We search 14 crystals of three elements for one with a maximum zone-centre phonon frequency without LO shift of 102.30 cm⁻¹, within 20.00 cm⁻¹, and calculate each candidate in turn with PET-OMat-S in UPET. Previous calculations supply the volume per atom for all candidates. We list them here.

| candidate | structure | volume per atom (Å³) |
|---|---|---|
| HgPb3Te4 | R-3m | 33.8 |
| HfSnS4 | Imma | 24.0 |
| Lu3AsSe3 | R3m | 24.1 |
| Si5Ge5C2 | P3m1 | 18.4 |
| Cu4As2S | P4/mmm | 17.1 |
| Cr2AsP | Pmn2_1 | 13.3 |
| InAu2Sb3 | Imm2 | 28.9 |
| Ta2CrN3 | P-6 | 10.7 |
| Y4ScAs5 | I4/m | 24.0 |
| TiTa2Ru3 | P4/mmm | 15.5 |
| Cu3AgPt | Cm | 13.8 |
| Zr2Zn5Pd5 | Cm | 16.4 |
| Y5InN6 | C2/m | 14.5 |
| Ni7Si2Ge2 | P3m1 | 12.0 |

We choose candidates using a trend from earlier results for crystals of three elements: where the volume per atom is larger, the maximum zone-centre phonon frequency without LO shift is mostly lower. Our first calculation, for Ta2CrN3, yields 653.14 cm⁻¹. Too high, so we pick InAu2Sb3, with a larger volume per atom of 28.9 Å³, and get 154.99 cm⁻¹. Since the value is too high, we try HgPb3Te4, which has a larger volume per atom (33.8 Å³). It gives 110.08 cm⁻¹. This crystal matches the target of 102.30 cm⁻¹, and the search ends.